We seek a crystal among 8 point defects in crystals that contain lutetium with a defect formation energy of -0.932 eV, within 0.200 eV. The defect formation energy is computed for one candidate at a time. The calculations use PET-OMat-S in UPET. Earlier calculations give the maximum shift of a host atom of each candidate. The table lists these values.

```
candidate,crystal structure,defect,max. shift of a host atom (Å)
LuBi2ClO4,P4/mmm,"Bi vacancy, cell of 31 atoms",0.19
Lu2Pd2Pb,P4/mbm,"Pd vacancy, cell of 29 atoms",0.10
Lu2TaNbO8,P2,"Nb-on-Lu antisite (site 2 of 2), cell of 24 atoms",0.20
LuCu5,I-4m2,"Lu-on-Cu antisite (6-fold site), −2% biaxial strain in the (001) plane, cell of 24 atoms",0.20
Lu2AgIrBi2,R3m,"Ir vacancy, cell of 23 atoms",0.18
ThLuAl6,P-6m2,"N interstitial, cell of 25 atoms",0.12
LaLuPt2Bi2,R3m,"Bi vacancy (10-fold site), cell of 23 atoms",0.18
LuYTa2O8,C2,"Lu interstitial, cell of 25 atoms",0.33
```

Among point defects in crystals that contain lutetium, a larger maximum shift of a host atom mostly goes with a higher defect formation energy. Earlier results show this. We use it to pick the next candidate.

We start with the Ir vacancy in Lu2AgIrBi2. The result is 1.126 eV. The result lies above the target. So we move to a smaller maximum shift of a host atom. The N interstitial in ThLuAl6, with 0.12 Å, gives -0.971 eV. That is the crystal we wanted. The search took two runs.